**Search for a specified effective hole mass among crystals of space group R3m**

Which of 14 crystals of space group R3m has an effective hole mass of 0.863 mₑ, to within 0.030 mₑ? To answer this, the effective hole mass is calculated for individual candidates in turn, using PBE in VASP.

The table below lists the minimum direct gap of each candidate, as known from earlier calculations.

| candidate | minimum direct gap (eV) |
|---|---|
| Be3Cd4Te6Se | 0.75 |
| Al5SbAs3P | 0.60 |
| AlGa4As5 | 0.36 |
| B2PN | 1.35 |
| Al4Ga3As7 | 0.78 |
| ZnPbTe2 | 1.39 |
| Al5BiSb4 | 0.70 |
| MgCd4S5 | 1.30 |
| GeSnS2 | 0.36 |
| Cs2HfI3Cl3 | 2.68 |
| Mg2Zn2GeO5 | 1.14 |
| Ga3B2P5 | 0.91 |
| Zn7Se5S2 | 1.19 |
| CdPb4Te4Se | 0.85 |

The selection relies on a trend seen in earlier results for crystals of space group R3m: those with a larger minimum direct gap mostly have a larger effective hole mass.

A first calculation, for ZnPbTe2, gives 0.430 mₑ. To raise the result, the next crystal has a larger minimum direct gap: Cs2HfI3Cl3, at 2.68 eV. Its calculation gives 0.876 mₑ. The crystal sought has thus been found after two runs.